Which of 13 crystals of space group C2/m has a formation energy of -1.4752 eV/atom? A deviation of up to 0.0800 eV/atom is accepted. The formation energy is computed with SevenNet-l3i5+D3(BJ) in SevenNet, for one crystal after another. Earlier calculations give the volume per atom for every candidate. They are listed below.

```
candidate  volume per atom (Å³)
In4GeO8                    13.7
SiSn3O8                    11.1
Sn3Se2S4                   23.9
Na2HfZnO4                  11.6
GaCuBr4                    25.0
Hf2In2O7                   15.3
YScN2                      12.9
SnSeS                      24.4
In2Ge2O7                   13.3
Li2LuBiS4                  19.6
Sb2Se5                     29.8
YAlN2                      11.7
YSc4N5                     11.9
```

Earlier results cover crystals of space group C2/m. They show that a larger volume per atom mostly comes with a higher formation energy. The workflow uses this to pick candidates. The search begins with SnSeS, which gives a formation energy of -0.4543 eV/atom. The target is lower than this result. The next choice is Hf2In2O7, whose volume per atom is smaller, at 15.3 Å³. It gives -2.5576 eV/atom. The last two results define a straight line in volume per atom. This line meets the target near 20.0 Å³. Li2LuBiS4 is nearest to that, at 19.6 Å³, and gives -1.4319 eV/atom. This is the crystal the search was looking for. It was found after three runs.